Task: find the biaxial strain in the (11-20) plane at which the in-plane stress of TiO2 (P3_221) reaches 1.009 GPa, within 0.100 GPa. Each run calculates the in-plane stress with PET-OMAD-S in UPET. Calculations can be run at -2.4, -1.2, +1.2 and +2.4 % and at no other settings.

Run 1 at +2.4 %: 2.153 GPa. The current value is too high. Since more stretching needs more tensile stress, the next run uses +1.2 %, which gives 1.029 GPa. That is close enough to 1.009 GPa, and no further runs are made.